The shortest interatomic distance across crystals that contain oxygen and how to locate a target value

The task is to find, among 12 crystals that contain oxygen, one whose shortest interatomic distance is 2.175 Å to within 0.010 Å. Each candidate is calculated in turn with PBEsol in the unnamed code.

We do know one thing in advance: the mean atomic mass of each candidate, listed below.

| candidate | mean atomic mass (u) |
|---|---|
| PbGeO3 (cubic perovskite) | 66 |
| GeO2 (rutile) | 35 |
| In2O3 (corundum) | 56 |
| SrHfO3 (Imma) | 63 |
| ScAlCO (P6_3mc) | 25 |
| Sr2NiMoO6 (Fm-3m) | 43 |
| TaO2F (P4_2/mmc) | 58 |
| BaPbO3 (Imma) | 79 |
| ZrTiO4 (P2_12_12) | 34 |
| RbOH (P2_1/m) | 34 |
| LaNiO3 (R-3c) | 49 |
| TaAgO3 (cubic perovskite) | 67 |

We can use what is known about crystals that contain oxygen. In earlier results, those with a higher mean atomic mass mostly had a larger shortest interatomic distance, and we choose the next candidate accordingly.

The first candidate is ScAlCO, and its shortest interatomic distance comes out as 1.803 Å. We fell short, so next comes LaNiO3, whose mean atomic mass of 49 u is higher. Its result is 1.916 Å. That is too low, so we turn to a crystal with a higher mean atomic mass: SrHfO3, with 63 u. It gives 2.074 Å. Drawing a straight line through the two latest results, we expect the target at a mean atomic mass of about 72 u. We take TaAgO3, at 67 u, and obtain 1.976 Å. The result for TaAgO3 moved away from the target, against the rule of thumb. So mean atomic mass is not all that counts, and we carry on with the search. To bring the result up, we pick a crystal with a higher mean atomic mass, namely BaPbO3 at 79 u. The calculation gives 2.176 Å. This result agrees with 2.175 Å within the tolerance, and the search ends with this crystal after five runs.